We search 11 crystals that contain nitrogen for a transverse speed of sound of 3.35 km/s within 0.09 km/s, running PBE in VASP on one candidate after another. The following table gives the mean atomic mass of every candidate.

```
candidate    structure  mean atomic mass (u)
ScInN2            Pmmn                    47
Al5GaN6           P31m                    24
Y2ScAlN4          P2/m                    38
Ca6BiSbN2        Fm-3m                    60
Ga3InN4          Pm-3m                    48
YSc5N6            C2/m                    33
InN          rock salt                    64
Al3PN2            Imm2                    23
Sc5InN6           Cmmm                    35
InN        zinc blende                    64
Sc2AlN3          P-3m1                    26
```

Earlier results for crystals that contain nitrogen show that a higher mean atomic mass mostly goes with a lower transverse speed of sound. This guides the choice of the next candidate.

The first calculation, for Sc5InN6, returns a transverse speed of sound of 5.25 km/s.

That is too high, so the next candidate has a higher mean atomic mass: InN (rock salt), at 64 u. It gives 3.37 km/s.

The result lies within the tolerance, so this is the crystal we look for, found after two runs.